I am searching 13 films with (111) faces for a surface energy of 2.5 J/m², within 0.1 J/m², calculating one candidate at a time with PET-MAD-S 1.6 in UPET. Here is the mean nearest-neighbour distance of each candidate, as known from earlier work:

```json
[
  {"candidate": "Cs2SeBr6(111)", "crystal structure": "Fm-3m", "film": "6.2 Å", "mean nearest-neighbour distance (Å)": 2.85},
  {"candidate": "TiZn3(111)", "crystal structure": "Cu3Au type", "film": "11.1 Å", "mean nearest-neighbour distance (Å)": 2.69},
  {"candidate": "Pt3Rh(111)", "crystal structure": "Cu3Au type", "film": "9.0 Å", "mean nearest-neighbour distance (Å)": 2.72},
  {"candidate": "Sc(111)", "crystal structure": "fcc", "film": "5.4 Å", "mean nearest-neighbour distance (Å)": 3.05},
  {"candidate": "Ir3Mo(111)", "crystal structure": "Cu3Au type", "film": "4.4 Å", "mean nearest-neighbour distance (Å)": 2.55},
  {"candidate": "Al3Ag(111)", "crystal structure": "Cu3Au type", "film": "14.1 Å", "mean nearest-neighbour distance (Å)": 2.81},
  {"candidate": "LiAl3(111)", "crystal structure": "Cu3Au type", "film": "16.3 Å", "mean nearest-neighbour distance (Å)": 2.81},
  {"candidate": "Ac3La(111)", "crystal structure": "Cu3Au type", "film": "6.3 Å", "mean nearest-neighbour distance (Å)": 3.66},
  {"candidate": "Ta(111)", "crystal structure": "bcc", "film": "16.3 Å", "mean nearest-neighbour distance (Å)": 2.76},
  {"candidate": "Zr3Al(111)", "crystal structure": "Cu3Au type", "film": "10.0 Å", "mean nearest-neighbour distance (Å)": 2.98},
  {"candidate": "CdAu3(111)", "crystal structure": "Cu3Au type", "film": "9.7 Å", "mean nearest-neighbour distance (Å)": 2.94},
  {"candidate": "In(111)", "crystal structure": "bcc", "film": "10.7 Å", "mean nearest-neighbour distance (Å)": 3.10},
  {"candidate": "InPt3(111)", "crystal structure": "Cu3Au type", "film": "6.9 Å", "mean nearest-neighbour distance (Å)": 2.79}
]
```

I go by a trend among films with (111) faces: a larger mean nearest-neighbour distance usually comes with a lower surface energy.

Candidate 1 is CdAu3(111). Result: 0.8 J/m². Below target. Next candidate: Ir3Mo(111), mean nearest-neighbour distance 2.55 Å, which is smaller. It gives 2.5 J/m². Close enough to 2.5 J/m². This is the one.